I looked for a crystal among 12 crystals that contain cadmium with a mean nearest-neighbour distance of 2.64 Å, give or take 0.04 Å. Each candidate was calculated in turn with LDA in Quantum ESPRESSO.

For each candidate the mean atomic mass is already known and given here.

\begin{tabular}{lrr}
\hline
candidate & structure & mean atomic mass (u) \\
\hline
Cd6SeS5 & P3m1 & 76.1 \\
ZnCdHgS3 & P3m1 & 79.1 \\
ZnCd2Te2Se & P3m1 & 104.1 \\
MgCd3Te4 & P-4m2 & 109.0 \\
MgCd & Pmma & 68.4 \\
CdHgTeS & P3m1 & 118.2 \\
Be3CdTe4 & P-43m & 81.2 \\
In2Cd3SiO8 & Cm & 51.6 \\
Ba3Zn2Cd & P-3m1 & 109.2 \\
CdAg2Pb & Heusler & 133.8 \\
CdSO4 & Cmcm & 34.7 \\
CdS & zinc blende & 72.2 \\
\hline
\end{tabular}

I chose the next candidate using a trend from earlier results for crystals that contain cadmium: where the mean atomic mass is higher, the mean nearest-neighbour distance is mostly larger as well.

I began with CdSO4 and got 1.60 Å. Since the result is below the target, I picked ZnCd2Te2Se, with a higher mean atomic mass of 104.1 u. Its result is 2.64 Å. This crystal is the match, and the search is finished after two runs.